We have 9 crystals that contain titanium. We want one with a density of states near the Fermi level of 0.40 states/eV per atom, give or take 0.03 states/eV per atom. Each candidate is calculated separately with PBEsol in the unnamed code.

We already know the volume per atom for every candidate from earlier calculations. Here they are.

| candidate | structure | volume per atom (Å³) |
|---|---|---|
| TiW2 | I4/mmm | 15.6 |
| HfTiWC2 | R3m | 12.3 |
| Ti3WSi2Ge2 | Pm | 15.0 |
| HfTiN2 | P-6m2 | 10.4 |
| TiAlCuIr | F-43m | 13.8 |
| ZrTi2TaN4 | P4mm | 10.3 |
| K2TiTeO6 | Amm2 | 12.3 |
| Ti3Sn | Pmmn | 17.4 |
| Zr2HfTiN4 | P4/mmm | 11.2 |

For crystals that contain titanium, a larger volume per atom mostly goes with a higher density of states near the Fermi level. Earlier results show this. It helps us pick the next candidate.

Let us begin with TiAlCuIr. Its density of states near the Fermi level is 0.83 states/eV per atom.

The target is lower than this. We move to a crystal with a smaller volume per atom. That is HfTiN2, at 10.4 Å³. The result is 0.27 states/eV per atom.

A linear estimate from the last two results places the target near a volume per atom of 11.2 Å³. The closest remaining candidate is Zr2HfTiN4, at 11.2 Å³, giving 0.38 states/eV per atom.

So this crystal matches the target of 0.40 states/eV per atom. We can stop the search now.